Which pressure brings ZnTe (zinc blende) to the target band gap?

We want the pressure that brings the band gap of ZnTe (zinc blende) to 1.650 eV, allowing 0.020 eV either way. Calculations with revPBE in GPAW settle this. The crystal structures used here had been relaxed beforehand with PBEsol. We can only run the calculation at 0, 1, 2, 3 and 4 GPa.

At 4 GPa, the first run gives 1.806 eV.

A first run at the outermost setting gave a value that was too high. The only way to go from there is toward the other end, so we tried 2 GPa next and got 1.651 eV. That is within the tolerance, so the search stops here.